For W (bcc), we search for the share of W replaced by In that yields a lattice parameter a of 3.246 Å, allowing a deviation of 0.020 Å. Each trial is a calculation with r2SCAN in VASP. The settings available for the runs are limited to 0, 25, 50, 75 and 100 %.

Starting at 75 %, we obtain 3.477 Å. The value so far lies above the target. Since one run cannot show the direction to go, we try 50 % next and obtain 3.296 Å. The previous step moved toward the target without reaching it. We therefore continue to 0 %, where the result is 3.173 Å. A straight line through the last two runs reaches the target at about 30 %. The nearest available setting is 25 %, and there the result is 3.234 Å. That is within the tolerance around the target of 3.246 Å, which brings the search to an end.